Which strain along [001] under uniaxial stress gives BaLaGaO4 (I4mm) a static permittivity of 84.57, within 2.00? Calculations with PBE, carried out in VASP 6.6.1, settle this. No settings other than -3, -1.5, +1.5 and +3 % can be run.

The search begins at -1.5 %, which yields 71.37. This value is too low. One run does not show which way to move, so a second run is made at +3 %. It gives 35.89.

The last two runs define a straight line that meets the target at roughly -3.2 %. The setting -3 % lies closest to this. It gives 85.06. This meets the target of 84.57 within the tolerance. Three runs were needed in total.